## Finding a crystal with the wanted band gap among crystals of three elements

The aim is to find, among 8 crystals of three elements, one whose band gap is 0.95 eV to within 0.06 eV. Each candidate is calculated in turn with TPSS, using VASP. The table below lists the mean atomic mass of each candidate, which is already known.

<table>
<tr><th>candidate</th><th>structure</th><th>mean atomic mass (u)</th></tr>
<tr><td>Ga3InP4</td><td>P3m1</td><td>56</td></tr>
<tr><td>Cd2SeS</td><td>P4/mmm</td><td>84</td></tr>
<tr><td>GePb5C4</td><td>Imm2</td><td>116</td></tr>
<tr><td>Al3BN4</td><td>P-43m</td><td>18</td></tr>
<tr><td>ScTlS2</td><td>P6_3/mmc</td><td>78</td></tr>
<tr><td>In2AsN</td><td>P-4m2</td><td>80</td></tr>
<tr><td>RbNbO3</td><td>P4mm</td><td>45</td></tr>
<tr><td>TiPbSe3</td><td>cubic perovskite</td><td>98</td></tr>
</table>

Past results for crystals of three elements point the way: a higher mean atomic mass has mostly come with a smaller band gap, and the choice follows from that.

1. Our first calculation is for TiPbSe3 and gives 0.00 eV.
2. That is too low, so a crystal with a lower mean atomic mass is next: ScTlS2, whose mean atomic mass is 78 u. It gives 0.95 eV.

That matches the target of 0.95 eV, and the search ends after two runs.